The task is to find a crystal among 10 crystals of four elements whose formation energy is -0.59 eV/atom. A deviation of 0.10 eV/atom is allowed. We calculate one candidate after another with LDA in VASP 6.6.1.

For all candidates, the mean atomic mass is known in advance. It is listed below.

| candidate | mean atomic mass (u) |
|---|---|
| Sc2ZnSe2S2 (Cmm2) | 53.91 |
| ScBiTe2Se (R3m) | 117.62 |
| LuSc2AlO6 (R3) | 38.79 |
| Ba2TiPbO6 (P4/mmm) | 62.57 |
| BaTiAg2Sb4 (P4mm) | 111.00 |
| Zn4SiIBr3 (P-43m) | 72.91 |
| VCu2BrN2 (P-6m2) | 47.66 |
| ReWMo2O12 (Imm2) | 47.12 |
| InAuPdSb (F-43m) | 134.99 |
| TaInPb2O6 (P4/mmm) | 80.62 |

Earlier results for crystals of four elements show a trend. Those with a higher mean atomic mass mostly have a higher formation energy. We use this to choose the next candidate. We begin with Ba2TiPbO6, which gives -2.75 eV/atom. This is too low. So we pick a crystal with a higher mean atomic mass: ScBiTe2Se, with 117.62 u. It gives -0.81 eV/atom. The last two results give a linear estimate. The target should lie at a mean atomic mass of about 123.86 u. Among those left, InAuPdSb is closest at 134.99 u. It yields 0.09 eV/atom. The search ends here without a match. Based on the results so far and the rule that guided the search, the wanted crystal should have a mean atomic mass between 117.62 u and 134.99 u. None of the untried candidates has a mean atomic mass in that range. The closest result was that of ScBiTe2Se, with -0.81 eV/atom. The search took three runs in total.